Target: minimum direct gap of Cs2Pb2Br3Cl3 (P-4m2) equal to 2.08 eV, tolerance 0.01 eV. Variable: biaxial strain in the (001) plane. Method: HSE06@PBE. Program: GPAW 26.7.0. The crystal structures were relaxed beforehand with PBEsol. Runs are available only at the following settings: -1, 0, +1 and +2 %.

Run 1, at 0 %: 2.19 eV.

The value is too high, and the direction of change is not yet known. A second run at −1 % gives 2.08 eV. This meets the target within the tolerance, which concludes the search.